The question addressed was at what biaxial strain in the (0001) plane the mean nearest-neighbour distance of Al3P2N (P3m1) would be 2.1544 Å, with a tolerance of 0.0020 Å. It was answered by a series of r2SCAN calculations in VASP 6.6.1. No settings other than -3, -1.5, 0, +1.5 and +3 % could be used for the runs.

At 0 %, the initial calculation yielded 2.1289 Å.
The current value was too low, and because stretching a crystal usually moves its atoms apart, the search turned to the side this implied. At +3 % the result was 2.1543 Å.
The value was within the tolerance, so the search concluded after two runs.